The question: at which pressure does the density of ZnNiSn2 (P-3m1) reach 8.705 g/cm³, within 0.030 g/cm³? Calculations with LDA in CP2K 2026.2 answer it. Only the settings 0, 2.5, 5 and 7.5 GPa are open to us.

The starting point is 0 GPa. There the value is 8.293 g/cm³. At this point the value is too low. A known fact helps here: pressure raises the density. It points the search toward 2.5 GPa. The value for 2.5 GPa is 8.499 g/cm³. A linear estimate from the last two runs points to about 5.0 GPa. The closest setting we can use is 5 GPa. The result there is 8.688 g/cm³. So 5 GPa is the answer: it gives 8.688 g/cm³. The search used three runs.

The table lists every run described above, in the order in which it was made.

| pressure (GPa) | density (g/cm³) |
|---|---|
| 0 | 8.293 |
| 2.5 | 8.499 |
| 5 | 8.688 |